Finding a wanted maximum zone-centre phonon frequency without LO shift among crystals of four elements

We search 11 crystals of four elements for a maximum zone-centre phonon frequency without LO shift of 306.67 cm⁻¹ within 20.00 cm⁻¹, computing one candidate at a time with PET-MAD-S 1.6 in UPET 0.3.1. For each candidate we already know the mean nearest-neighbour distance from previous calculations, as the table shows.

| candidate | mean nearest-neighbour distance (Å) |
|---|---|
| ZrPd3Si3Ge (Pm) | 2.496 |
| Hf2VCN2 (P3m1) | 2.177 |
| TiAlMo2C2 (P6_3/mmc) | 2.239 |
| Ga5SbAs2P2 (Imm2) | 2.438 |
| MgV3Cu3Pd (P4mm) | 2.581 |
| Cd4Te2SeS (P2/m) | 2.866 |
| K3ScCl4F2 (I4/mmm) | 2.449 |
| Hf4TeSe2S5 (Cm) | 2.595 |
| HfHgSbN (P3m1) | 2.275 |
| Cs2SBrF6 (Fm-3m) | 2.204 |
| Ba2ZrTiO6 (P4mm) | 2.140 |

The choice follows a trend from earlier results for crystals of four elements. Where the mean nearest-neighbour distance is larger, the maximum zone-centre phonon frequency without LO shift is mostly lower.

The search begins with Ga5SbAs2P2. The calculation yields a maximum zone-centre phonon frequency without LO shift of 354.28 cm⁻¹.

To bring the value down, you take K3ScCl4F2, with a larger mean nearest-neighbour distance (2.449 Å), and obtain 486.61 cm⁻¹.

With K3ScCl4F2, the value moves the wrong way. The mean nearest-neighbour distance does not tell the whole story, so you keep searching. To bring the value down, you take Hf4TeSe2S5, with a larger mean nearest-neighbour distance (2.595 Å), and obtain 315.65 cm⁻¹.

That matches the target of 306.67 cm⁻¹, and the search ends after three runs.